This record addresses the following question: at which pressure does the lattice parameter b of W3MoSi8 (C2/m) reach 3.16 Å, within 0.01 Å? The answer is determined by calculations with PBEsol in VASP. Results exist for the settings 0, 2, 4 and 8 GPa only. Intermediate settings were not computed.

The run at 0 GPa, the first of the series, gives 3.20 Å. As pressure usually shortens the lattice parameters, and the value obtained so far was too high, the search continued with 4 GPa. The result was 3.18 Å. A linear estimate from the last two results places the target near 8.0 GPa. The closest setting, 8 GPa, gives 3.16 Å. With this result the target of 3.16 Å is met within the tolerance, and the search ends.